This problem asks for the strain along [100] under uniaxial stress that brings the band gap of TiSn3O8 (Immm) to 1.800 eV, within 0.010 eV. Each run is a PBE calculation in the unnamed code. A run may be performed at each of the settings -4.5, -3, -1.5 and 0 %, but at no other setting.

The initial calculation at -3 % yields 1.875 eV. This exceeds the target. To learn which way to go, a second run is made at 0 %, which gives 1.723 eV. A straight line through the last two runs reaches the target at about -1.5 %. The nearest available setting is -1.5 %, which gives 1.796 eV. This lies within the tolerance of the target value, and no further runs are needed.